Finding the biaxial strain in the (001) plane that gives AlBN2 (Pca2_1) a desired mean nearest-neighbour distance

For AlBN2 (Pca2_1), the biaxial strain in the (001) plane is sought at which its mean nearest-neighbour distance comes to 1.6539 Å, within 0.0020 Å, by means of TPSS calculations performed with VASP. Calculations are available only at -3, -1.5, 0, +1.5 and +3 %, so the answer can be given only in terms of these settings.

A first calculation at 0 % gives a value of 1.6705 Å.

The value obtained so far is too high, and since stretching a crystal usually moves its atoms apart, the next run was placed at -1.5 %, which gave 1.6533 Å.

With this value inside the tolerance, the search is complete, having taken two runs in total.

If one interpolates between the runs, exactly 1.6539 Å is expected at about -1.45 %.